## Screening crystals of two elements by elastic constant C11

Among 10 crystals of two elements, the aim was an elastic constant C11 of 258 GPa to within 10 GPa. Each candidate was calculated in turn with PBEsol in the unnamed plane-wave code. The table below lists the mean nearest-neighbour distance of each candidate from earlier calculations.

```json
[
  {"candidate": "Cr2Al (I4/mmm)", "mean nearest-neighbour distance (Å)": 2.434},
  {"candidate": "TaO (Pm-3m)", "mean nearest-neighbour distance (Å)": 2.096},
  {"candidate": "Nb3Te4 (P6_3/m)", "mean nearest-neighbour distance (Å)": 2.786},
  {"candidate": "CdAs2 (I4_122)", "mean nearest-neighbour distance (Å)": 2.528},
  {"candidate": "Ta3Al5 (P4/mmm)", "mean nearest-neighbour distance (Å)": 2.786},
  {"candidate": "TaAg4 (I4/m)", "mean nearest-neighbour distance (Å)": 2.818},
  {"candidate": "Cu2Ir (I4/mmm)", "mean nearest-neighbour distance (Å)": 2.555},
  {"candidate": "PaSb2 (P4/nmm)", "mean nearest-neighbour distance (Å)": 3.081},
  {"candidate": "InMo3 (P4/mmm)", "mean nearest-neighbour distance (Å)": 2.733},
  {"candidate": "Co4N (Pm-3m)", "mean nearest-neighbour distance (Å)": 1.987}
]
```

The choice was guided by earlier results for crystals of two elements: a larger mean nearest-neighbour distance mostly went with a lower elastic constant C11. First, Co4N was calculated and gave 463 GPa. This was too high, so the next candidate had a larger mean nearest-neighbour distance: Cr2Al, at 2.434 Å. It gave 364 GPa. A linear estimate from the last two results gave a mean nearest-neighbour distance of about 2.913 Å. The closest remaining candidate was TaAg4 (2.818 Å), which gave 188 GPa. Following a straight line through the last two points to a mean nearest-neighbour distance of about 2.665 Å, we chose InMo3 (2.733 Å). The result was 260 GPa. With this result the crystal was identified, and the search was complete.